The target is a mean nearest-neighbour distance of 1.964 Å, with a tolerance of 0.020 Å, among 10 crystals of three elements. Each candidate is calculated in turn with rev-vdW-DF2 in VASP. Already available for all candidates is the mean atomic mass, given in this table.

```
candidate  structure  mean atomic mass (u)
Nb2AgRu       P4/mmm                 98.69
Si4GeC3         Pmm2                 27.63
Pt2Se3S           Cm                109.86
Ti2InN      P6_3/mmc                 56.14
Ga2In4Se9       C2/m                 87.30
GaInS3        Cmc2_1                 56.14
Ga3In5S8          Cm                 64.98
IN2O            R-3m                 42.73
Zn3GeO4          R3m                 41.60
Hg4Se3S           Cm                133.92
```

Earlier results for crystals of three elements show that those with a higher mean atomic mass mostly have a larger mean nearest-neighbour distance. This guides the choice of candidates.

For Pt2Se3S, the first candidate, the result is 2.479 Å. That is too high, so a crystal with a lower mean atomic mass comes next: IN2O, with 42.73 u. It gives 2.018 Å. The last two results, joined by a straight line, point to a mean atomic mass near 34.87 u. Next is Zn3GeO4, whose mean atomic mass of 41.60 u is the closest remaining. The result is 1.994 Å. Too high. The search turns to Si4GeC3, whose mean atomic mass of 27.63 u is lower, and finds 1.969 Å. That makes it the crystal sought, and the search stops after four runs.